A search over crystals that contain gold for a target effective hole mass

Take 16 crystals that contain gold. We look for an effective hole mass of 0.23 mₑ, with a tolerance of 0.03 mₑ. We calculate one crystal after another with r2SCAN in the unnamed plane-wave code. First, the known values. Earlier calculations give each candidate's band gap, as listed here.

```
candidate       structure  band gap (eV)
Y2Au2SO3               Pm            2.7
AuBiS2              P-6m2            0.9
AlCd2AuSe4          I-42m            0.7
Na4Ag3AuTe2Se2       Fmm2            0.4
Sc4Au4Ge3Sn         P-43m            0.3
Al3AuAs2Se2         P-4m2            1.0
AgAuO                Cmme            0.8
Mg2AlAuTe4          I-42m            1.7
ScAuC              P6_3mc            0.5
Au2BrCl            I4_1md            2.3
AuBS2               I-42d            1.8
LuAuO2           P6_3/mmc            2.7
AlAuSe2             I-42d            0.6
NaAu7O4              C2/m            0.9
CdAgAuSiS4            I-4            1.0
ZnAu2O4          I4_1/amd            1.1
```

Earlier results give us a hint for crystals that contain gold. Those with a larger band gap mostly have a larger effective hole mass as well. We let this guide the choice.

The search begins with Mg2AlAuTe4. Its effective hole mass is 0.44 mₑ. Too high. We move to ZnAu2O4, whose band gap is smaller at 1.1 eV. That gives 1.76 mₑ. The rule of thumb fails for ZnAu2O4. Its result is further from the target. The band gap is only part of the picture. Since the result lies above the target, the next candidate has a smaller band gap. It is Sc4Au4Ge3Sn, at 0.3 eV, and it gives 0.24 mₑ. That is close enough to the target. This crystal is the one, and it took three runs to find.